Which of 11 crystals of space group Pm has an effective electron mass of 0.292 mₑ, within 0.020 mₑ? We calculate the effective electron mass with r2SCAN in VASP, one candidate at a time.

From earlier calculations we already know the band gap of every candidate. Here they are:

```
candidate,band gap (eV)
Al6Sb3As2P,1.010
Si3GeC2N8,2.052
Cd2Ag4GeSnS8,0.885
ZnCd3Se4,1.153
ZrSiGe2O8,2.113
Rb4ZnHgCl8,3.520
Mg3ZnCd4Te5Se3,1.429
MgCdHg2SeS3,0.648
KNaH4N2,2.380
ScAl3In4N8,1.430
ScAl4Ga2InP8,1.391
```

Earlier results for crystals of space group Pm show that those with a larger band gap mostly have a larger effective electron mass. We use this to guide the choice. Starting with Rb4ZnHgCl8, we get an effective electron mass of 0.903 mₑ. Too high. Next is ScAl3In4N8, whose band gap is smaller, at 1.430 eV. Its result is 0.207 mₑ. We need a higher result, which points to a larger band gap. ZrSiGe2O8, with 2.113 eV, gives 0.556 mₑ. The value is too high, so we choose Si3GeC2N8, which has a smaller band gap of 2.052 eV. The calculation gives 0.481 mₑ. This is where the search stops without a match. Going by the results so far and the rule we used to pick candidates, the crystal we want should have a band gap between 1.430 eV and 2.052 eV. None of the untried candidates falls in that window. The closest we got was ScAl3In4N8, with 0.207 mₑ.